The volume per atom of TiO2 (I4_1/amd) is to be brought to 15.060 Å³, with a tolerance of 0.200 Å³, by varying the share of Ti replaced by Zr. All values are obtained from MACE-MPA-0 calculations in MACE. The settings at which a calculation may be performed are restricted to 0, 25, 50, 75 and 100 %.

A starting value of 13.414 Å³ is obtained at 50 %.

The value falls short of the target, but one run does not show which way to go. A further run at 100 % is made, and 14.993 Å³ is obtained.

The target of 15.060 Å³ is thus met within the tolerance, and the search is complete after two runs.